Which of these 11 films with (010) faces has an ionisation energy of 7.506 eV, give or take 0.100 eV? We go through them one by one, computing the ionisation energy with r2SCAN in VASP 6.6.1. The geometries used here come from an earlier relaxation with PBEsol.

To start with, this is the band gap of each candidate from earlier calculations:

```
candidate	crystal structure	film	band gap (eV)
Ge3Sn(010)	P2_1/m	8.2 Å, H-capped	1.4
Hf3SiO8(010)	Cmmm	9.9 Å	2.7
Bi2Sb2Te5Se(010)	Cm	8.6 Å	0.8
TiSnO4(010)	Cmmm	13.3 Å	2.3
Sn2TeS(010)	Cm	6.4 Å	0.2
ScAlN2(010)	Pmmn	10.9 Å	1.5
Li2AlGaO4(010)	C2/m	7.1 Å	3.2
PbF2(010)	Pnma	3.9 Å	5.2
Al2GaSb3(010)	Imm2	19.6 Å	0.9
Ga2AsP(010)	Cm	5.9 Å	1.2
CdHg2Te3(010)	–	14 Å, Te at the surface	0.9
```

So, going by earlier results for films with (010) faces, a larger band gap mostly means a higher ionisation energy, and that is how the candidate is chosen.

Our first pick is Al2GaSb3(010). It comes out at 4.915 eV. The value is too low. The next choice is therefore Hf3SiO8(010), which has a larger band gap of 2.7 eV, and its result is 7.450 eV. With that result, close to 7.506 eV, this crystal is the one the search was looking for.